Among 10 films with (11-20) faces that contain antimony, one with an ionisation energy of 4.566 eV within 0.030 eV is sought. The calculations use PBEsol in GPAW 26.7.0, one candidate at a time. Each candidate's band gap, taken from earlier calculations, appears in the following table.

```
candidate         crystal structure    film  band gap (eV)
Al3Sb2As(11-20)                P3m1   4.2 Å          1.531
AlIn2Sb3(11-20)                P3m1   9.1 Å          0.752
InAlSb2(11-20)                  R3m   9.0 Å          0.743
AlGaInSb3(11-20)               P3m1   8.9 Å          0.692
GaBSb2(11-20)                  P3m1   7.9 Å          0.367
CaAlCuSb2(11-20)               P3m1   4.4 Å          1.222
ZnAlSbTe(11-20)                 R3m   4.3 Å          1.752
Al2SbAs(11-20)                  R3m  10.5 Å          0.430
BiSb(11-20)                     R3m   6.7 Å          0.179
AlInSbP(11-20)                 P3m1   8.5 Å          1.319
```

Guiding the choice is a rule from earlier results for films with (11-20) faces that contain antimony: a larger band gap mostly comes with a higher ionisation energy.

The first candidate is AlInSbP(11-20), with an ionisation energy of 5.166 eV. Too high. Next is BiSb(11-20), whose band gap of 0.179 eV is smaller, with a result of 4.546 eV. This crystal is the one that was looked for, and the search ends here.